Using PBE+D3(BJ) in CP2K, we determine at which pressure the lattice parameter a of In5Sb2As2P (R3m) comes to 4.4182 Å, within 0.0030 Å. Keep in mind that runs exist only for 0, 0.5, 1 and 2 GPa, so the answer must be one of these settings.

The search starts at 0 GPa, and the value there is 4.4276 Å.

The value so far is too high. Since pressure usually shortens the lattice parameters, the next setting to try is 0.5 GPa, which gives 4.4126 Å.

No available setting meets the target. Of the neighbouring settings 0 GPa and 0.5 GPa, whose results bracket 4.4182 Å, neither is close enough, and 0.5 GPa comes nearest with 4.4126 Å. Linear interpolation between them puts the target at about 0.31 GPa.